The aim was to find which of 10 point defects in crystals that contain oxygen has a gap between filled and empty levels of 4.771 eV to within 0.030 eV. Candidates were calculated one after another with CP2K at the PBEsol level. Earlier calculations provide the distance to the site's neighbours for every candidate. These values are given below.

| candidate | crystal structure | defect | mean distance to neighbours (Å) |
|---|---|---|---|
| Si3SnO8 | Immm | 8.33% Ga | 1.966 |
| CaLi2SiO4 | I-42m | Ge-doped, cell of 32 atoms | 1.778 |
| Ba3ZnN2O | P4/mmm | As-doped, cell of 28 atoms | 2.202 |
| SiGe3O8 | P2/m | 6.25% Cl | 2.357 |
| ZrSiGeSnO8 | Pm | 12.5% N | 2.017 |
| Pb3O4 | Pbam | Sn-doped, cell of 28 atoms | 2.152 |
| SrBi2O6 | P-31m | S-doped, cell of 27 atoms | 2.564 |
| Ca3SnO | Pm-3m | 25% Bi | 3.443 |
| ZrHfO4 | P-4m2 | 25% Y | 2.254 |
| RbLiTa2O6 | Pmm2 | 8.33% F | 2.243 |

Earlier results for point defects in crystals that contain oxygen show that those with a larger distance to the site's neighbours mostly have a smaller gap between filled and empty levels. This trend was used to guide the choice of candidates.

Initially, Ca3SnO with 25% Bi was calculated, and its gap between filled and empty levels was found to be 0.000 eV. Since the value fell short of the target, ZrSiGeSnO8 with 12.5% N, with a smaller distance to the site's neighbours of 2.017 Å, was calculated next, yielding 0.768 eV. This result is too low, so a crystal with a smaller distance to the site's neighbours was chosen next: Ge-doped CaLi2SiO4, whose distance to the site's neighbours is 1.778 Å. It gave 4.768 eV. This crystal matches the target of 4.771 eV within the tolerance and was accordingly taken as the result of the search.